This search goes through 14 crystals that contain magnesium, calculating the minimum direct gap of each in turn with WC in FLEUR MaX-R8.1, until one reaches 2.65 eV within 0.10 eV. All crystal structures had been relaxed with PBE before these calculations. Known values of mean atomic mass for the candidates are as follows.

```
candidate   structure  mean atomic mass (u)
Mg2SeS           P3m1                    40
Mg3ZnO4          Cmmm                    25
CsMgCl3      P6_3/mmc                    53
MgCdTe2         P-4m2                    98
MgSiSb2         I-42d                    74
Mg5HgO6          C2/m                    35
Mg3SO2          P-3m1                    23
MgZnO2         Pmn2_1                    30
MgZnSe2          R-3m                    62
Mg2TiSiO6          R3                    22
MgHgTe2        P6_3mc                   120
Mg3ZnO4         Pm-3m                    25
Mg3Cd3Se5S       P3m1                    70
MgSnO3            R-3                    38
```

For crystals that contain magnesium, a higher mean atomic mass has mostly gone with a smaller minimum direct gap in earlier results. The choice is guided by that.

Starting with Mg3Cd3Se5S gives 0.99 eV.

That is too low, so a crystal with a lower mean atomic mass is next: MgSnO3, whose mean atomic mass is 38 u. It gives 2.70 eV.

With a result matching 2.65 eV, this crystal is the one looked for. It took two runs.